**Finding a crystal with a set mean nearest-neighbour distance among crystals of space group C2/c**

To find which of 9 crystals of space group C2/c reaches a mean nearest-neighbour distance of 2.597 Å within 0.030 Å, we ran PET-OMat-S calculations in UPET, one candidate at a time. We used the known mean atomic mass of the candidates, listed here.

```json
[
  {"candidate": "Sc2Al2InN5", "mean atomic mass (u)": 32.9},
  {"candidate": "NaLiSi2", "mean atomic mass (u)": 21.5},
  {"candidate": "In2PtBi2", "mean atomic mass (u)": 168.5},
  {"candidate": "Li5ZrP3", "mean atomic mass (u)": 24.3},
  {"candidate": "NaLiGe2", "mean atomic mass (u)": 43.8},
  {"candidate": "BiSbO4", "mean atomic mass (u)": 65.8},
  {"candidate": "RbGaS2", "mean atomic mass (u)": 54.8},
  {"candidate": "NaLiC2", "mean atomic mass (u)": 13.5},
  {"candidate": "LiTaGeO5", "mean atomic mass (u)": 42.6}
]
```

We used a trend from earlier results for crystals of space group C2/c: those with a higher mean atomic mass mostly have a larger mean nearest-neighbour distance. A first calculation for Li5ZrP3 gave 2.536 Å. The result fell short of the target, so we went to Sc2Al2InN5, whose mean atomic mass of 32.9 u is higher. It gave 2.111 Å. The result of Sc2Al2InN5 moved away from the target despite its mean atomic mass, so the rule of thumb did not hold here. We continued. Since the result was too low, we chose RbGaS2, with a higher mean atomic mass (54.8 u). Its result was 2.602 Å. This was the crystal we were looking for, so the search ended after three runs.